**Matching a wanted electron affinity within films with (11-20) faces that contain selenium**

This search looks among 14 films with (11-20) faces that contain selenium for one whose electron affinity equals 4.185 eV, within 0.050 eV. Candidates are calculated one after the other with PBEsol in VASP 6.6.1. The following table gives the band gap of the candidates, as obtained in earlier calculations.

<table>
<tr><th>candidate</th><th>crystal structure</th><th>film</th><th>band gap (eV)</th></tr>
<tr><td>ZnBeCdSe3(11-20)</td><td>P3m1</td><td>4.0 Å</td><td>2.516</td></tr>
<tr><td>Zn2Cd3Se2S3(11-20)</td><td>R3m</td><td>6.1 Å</td><td>1.798</td></tr>
<tr><td>MgSe(11-20)</td><td>wurtzite</td><td>8.4 Å</td><td>2.837</td></tr>
<tr><td>CdSe(11-20)</td><td>wurtzite</td><td>8.6 Å</td><td>1.557</td></tr>
<tr><td>Pb5Te3Se2(11-20)</td><td>R-3m</td><td>4.5 Å</td><td>1.182</td></tr>
<tr><td>Zn5TeSe2S2(11-20)</td><td>R3m</td><td>4.0 Å</td><td>2.653</td></tr>
<tr><td>Pb5Te4Se(11-20)</td><td>R-3m</td><td>4.5 Å</td><td>1.099</td></tr>
<tr><td>Sc2SeSO(11-20)</td><td>P6_3mc</td><td>5.3 Å</td><td>1.513</td></tr>
<tr><td>MgCdSeS(11-20)</td><td>P3m1</td><td>6.3 Å</td><td>2.408</td></tr>
<tr><td>Zn3BeSeS3(11-20)</td><td>P3m1</td><td>3.7 Å</td><td>3.392</td></tr>
<tr><td>MgHgTeSe(11-20)</td><td>P3m1</td><td>8.9 Å</td><td>1.274</td></tr>
<tr><td>GeSnTeSe(11-20)</td><td>R3m</td><td>8.3 Å</td><td>0.562</td></tr>
<tr><td>MgZnSe2(11-20)</td><td>–</td><td>10 Å, Se at the surface</td><td>2.262</td></tr>
<tr><td>LaSeF(11-20)</td><td>P6_3/mmc</td><td>8.4 Å</td><td>1.969</td></tr>
</table>

The choice of candidates is guided by earlier results for films with (11-20) faces that contain selenium: there, a larger band gap mostly comes with a smaller electron affinity.

The first calculation is for ZnBeCdSe3(11-20). Its electron affinity comes out as 3.494 eV.

Because the value is too low, the search turns to MgHgTeSe(11-20), which has a smaller band gap (1.274 eV). The calculation gives 4.426 eV.

From the last two points, a straight line predicts a band gap of roughly 1.595 eV. The nearest remaining crystal is CdSe(11-20), with 1.557 eV. It yields 4.283 eV.

By a straight line through the two latest results, the target lies near a band gap of 1.751 eV. So next is Zn2Cd3Se2S3(11-20), at 1.798 eV: 4.002 eV.

The search ends here without a match. Judging by the results so far and the rule that guided the search, the wanted crystal should have a band gap between 1.557 eV and 1.798 eV, yet none of the untried candidates falls in that range. The closest result came from CdSe(11-20), at 4.283 eV.